Which of 13 crystals that contain barium has a formation energy within 0.1000 eV/atom of −0.7195 eV/atom? Candidates are calculated one by one with PBE in Quantum ESPRESSO.

For each candidate, the mean nearest-neighbour distance from earlier calculations is given below.

| candidate | structure | mean nearest-neighbour distance (Å) |
|---|---|---|
| Ba3VO5 | I4/mcm | 2.2206 |
| Ba6SiTeN2 | P-6m2 | 2.9023 |
| Ba3SiSe | Pm-3m | 3.3159 |
| BaAsP | P6/mmm | 2.8615 |
| Ba2SnPbO6 | P4/mmm | 2.2833 |
| BaSrZr2O6 | Pmn2_1 | 2.2187 |
| Ba2CaZrHf2O9 | Amm2 | 2.2000 |
| BaCaHf2O6 | I-42m | 2.2063 |
| Ba2TaAlO6 | P4/mmm | 2.1509 |
| Ba2Hf2N3F3 | P-4m2 | 2.3017 |
| Ba2MgF6 | P-3m1 | 2.3694 |
| Ba2Mn2BiSb3 | I4mm | 3.0679 |
| Ba2CoNiSe4 | P4mm | 2.6241 |

Earlier results for crystals that contain barium show that those with a larger mean nearest-neighbour distance mostly have a higher formation energy. This guides the choice of the next candidate. The first calculation, for Ba2CaZrHf2O9, yields a formation energy of −3.2967 eV/atom. Below target. Next is Ba2Mn2BiSb3, chosen for its larger mean nearest-neighbour distance (3.0679 Å), with the result −0.4975 eV/atom. On a linear estimate, the target corresponds to a mean nearest-neighbour distance of about 2.9991 Å. Among the candidates not yet tried, Ba6SiTeN2 is closest with 2.9023 Å. Its result is −0.6936 eV/atom. This crystal is the one that was looked for, and the search ends here.